## Matching a target density of states near the Fermi level within a set of crystals that contain iridium

Which of 12 crystals that contain iridium has a density of states near the Fermi level of 0.663 states/eV per atom, within 0.040 states/eV per atom? We calculate the density of states near the Fermi level with PBEsol in Quantum ESPRESSO, one candidate at a time. The table below lists the mean nearest-neighbour distance for each candidate, taken from earlier calculations.

```
candidate         mean nearest-neighbour distance (Å)
Ag2RhIr (P3m1)                                  2.684
LaIr3B2 (P6/mmm)                                2.367
LiIrF6 (R-3)                                    1.909
NiPtIr2 (P3m1)                                  2.592
Al4Cu5Ir (C2/m)                                 2.424
NiCu2Ir (P4mm)                                  2.502
Cu3Ir (I4/mmm)                                  2.568
CaIrSi3 (I4mm)                                  2.494
AlCuIrRu (P3m1)                                 2.573
PtIr7 (Cmmm)                                    2.698
IrRuSiGe (P4mm)                                 2.536
AgPt2Ir (C2/m)                                  2.719
```

We pick candidates with one trend in mind. In earlier results for crystals that contain iridium, a larger mean nearest-neighbour distance mostly came with a higher density of states near the Fermi level.

Our first run is for Al4Cu5Ir, which gives 0.358 states/eV per atom.

The result is below the target. We therefore pick a crystal with a larger mean nearest-neighbour distance, AlCuIrRu (2.573 Å), and get 0.647 states/eV per atom.

This is within the tolerance, so this crystal is the one we were looking for.